The aim is the biaxial strain in the (001) plane at which Al2GaAs2P (Cm) has a volume per atom of 21.550 Å³ (tolerance 0.030 Å³). Runs were done with SevenNet-0+D3(BJ) in SevenNet. There are no runs outside -2.25, -1.5, -0.75 and 0 %, so intermediate settings cannot be checked.

At 0 % the result is 21.906 Å³. The value so far is too high. Since stretching a crystal usually gives it more volume, the next setting to try is -1.5 %, which gives 21.571 Å³. That is within the tolerance of the target, so the search stops here after two runs.